HfO2 (rutile): adjusting biaxial strain in the (001) plane to reach a target minimum direct gap

The aim is to find the biaxial strain in the (001) plane at which HfO2 (rutile) has a minimum direct gap of 3.734 eV, to within 0.010 eV. The runs use PBE in VASP. We can only run the calculations at -3, -1.5, 0, +1.5 and +3 %.

We start at 0 % and get 3.895 eV. Since the value is too high and one run cannot tell the direction, we also run at +1.5 %. The result is 3.803 eV. Following a straight line through the two latest results, the target should lie near +2.6 %. The run at +3 %, the nearest setting, gives 3.737 eV. That result is close enough to the target of 3.734 eV, and we stop after three runs.